For AlGaIn2O6 (P-6m2), where does the density hit 6.19 g/cm³, to within 0.01 g/cm³, as we vary the biaxial strain in the (0001) plane? We find out with PBEsol in VASP 6.6.1. What we have to work with is a fixed set of settings, namely -0.5, 0, +0.5 and +1 %.

The first run is at 0 %, and it comes out at 6.23 g/cm³. The value so far is too high, and since stretching a crystal usually lowers its density, the next setting to try is +1 %, which gives 6.16 g/cm³. From the last two runs, a straight line suggests about +0.57 %. So +0.5 % is next, being the nearest we have, and it comes out at 6.20 g/cm³. That is within the tolerance of the target, so the search stops here.